## Which pressure gives AlGaIn2AsP3 (Pmm2) the wanted density

This search looks for the pressure at which the density of AlGaIn2AsP3 (Pmm2) comes to 4.52 g/cm³, within 0.01 g/cm³, using SevenNet-0+D3(BJ) in SevenNet. The search is limited to the settings 0, 1, 2 and 3 GPa.

At 0 GPa, the first calculation yields 4.40 g/cm³. The value so far is too low. Since pressure raises the density, the search moves to 2 GPa, which gives 4.52 g/cm³. This lies within the tolerance of the target, so the search ends here.